# Finding the pressure that gives SnTeSe (P6_3mc) the wanted volume per atom

At what pressure does SnTeSe (P6_3mc) reach a volume per atom of 26.68 Å³, within 0.04 Å³? To find out, I run calculations with PBE+D3(BJ) in GPAW. The setup allows runs at 0, 0.5, 1 and 1.5 GPa, with no settings in between or beyond these.

At 0 GPa the result is 27.19 Å³. So far the result is too high. It is known that pressure lowers the volume per atom. That points to 0.5 GPa as the next setting, and it gives 26.93 Å³.

The straight line through the two latest points crosses the target at roughly 0.98 GPa. At 1 GPa, the nearest setting, the value is 26.68 Å³. This meets the target of 26.68 Å³ within the tolerance, which ends the search.